Biaxial strain in the (110) plane as a control on the volume per atom of LiCl (rock salt)

Using PBEsol in Quantum ESPRESSO 7.5, we look for the biaxial strain in the (110) plane that brings the volume per atom of LiCl (rock salt) to 16.61 Å³, allowing a tolerance of 0.03 Å³. It should be kept in mind that the calculations were restricted to 0, +0.8, +1.6 and +2.4 %.

Starting at +0.8 %, the result is 16.42 Å³.
The current value is too low, and the physics offers a clear guide here: stretching a crystal usually gives it more volume. Following this, the search turns to +1.6 %, where the value is 16.61 Å³.
With the result now inside the tolerance, the search ends. It required two runs in all.